## Dependence of the band gap of ZnS (P6_3mc) on biaxial strain in the (0001) plane

For ZnS (P6_3mc), we seek the biaxial strain in the (0001) plane giving a band gap of 2.051 eV, with a tolerance of 0.003 eV, from PBE calculations carried out in Quantum ESPRESSO. Calculations are available only at -1.6, -0.8, 0, +0.8 and +1.6 %.

The first run, at 0 %, gives 2.033 eV. With the value too low and only one point available, the direction is unclear. A second run at +0.8 % gives 1.985 eV. The direction of the last step was wrong. The run at −0.8 %, on the opposite side, yields 2.051 eV. The result meets the target of 2.051 eV within the tolerance, ending the search after three runs.